**The strain along [11-20] under uniaxial stress that gives Sn4SeS7 (R3m) a chosen volume per atom**

The target is a volume per atom of 23.686 Å³ for Sn4SeS7 (R3m), with a tolerance of 0.020 Å³. The setting varied is the strain along [11-20] under uniaxial stress. Each run uses PBEsol in VASP. Only the settings -1.2, 0, +1.2 and +2.4 % were available for the runs.

The first run, at 0 %, gives 23.534 Å³.
The result so far is too low. It is known that stretching a crystal usually gives it more volume. The next run therefore uses +1.2 %. It gives 23.689 Å³.
This is close enough to the target value of 23.686 Å³. The search therefore ends.
The exact target of 23.686 Å³ would lie at roughly +1.18 %, by interpolation between the runs.